## Finding the pressure that gives Al3As2P (Imm2) the wanted lattice parameter c

The question here is what pressure brings the lattice parameter c of Al3As2P (Imm2) to 5.534 Å, to within 0.006 Å. Calculations with PBEsol in VASP answer it. The runs are limited to the following settings: 0, 1.5, 3 and 6 GPa.

The first calculation, at 0 GPa, gives 5.605 Å. Pressure usually shortens the lattice parameters. Given that the value is too high, 1.5 GPa is the sensible next setting, and it gives 5.570 Å. Drawing a straight line through the last two results puts the target near 3.0 GPa. I ran the nearest setting, 3 GPa, and got 5.537 Å. Close enough to the target of 5.534 Å. Done after three runs.